Which pressure gives Si3N4 (P6_3/m) a lattice parameter c of 2.9097 Å within 0.0010 Å? Runs with PBE in VASP answer this. The available settings are limited to 0, 2, 4 and 8 GPa.

First run at 0 GPa gives 2.9253 Å.

As pressure usually shortens the lattice parameters, a value that is too high points to 2 GPa. That run gives 2.9177 Å.

A straight line through the last two runs reaches the target at about 4.1 GPa. The nearest available setting, 4 GPa, gives 2.9104 Å.

The search is complete after three runs, as this result lies within tolerance.